Problem: determine the biaxial strain in the (111) plane that gives ZnS (zinc blende) a density of 4.30 g/cm³ ± 0.01 g/cm³. Method: PBEsol+D3, as run in GPAW 26.7.0. Runs can be carried out at -0.5, 0, +0.5 and +1 %, and at no other setting.

Starting at +1 %, the calculation gives 4.27 g/cm³. So far the value is too low. It is known that stretching a crystal usually lowers its density. The search therefore moves to +0.5 %, with the result 4.30 g/cm³. This meets the target of 4.30 g/cm³ within the tolerance. The search is complete.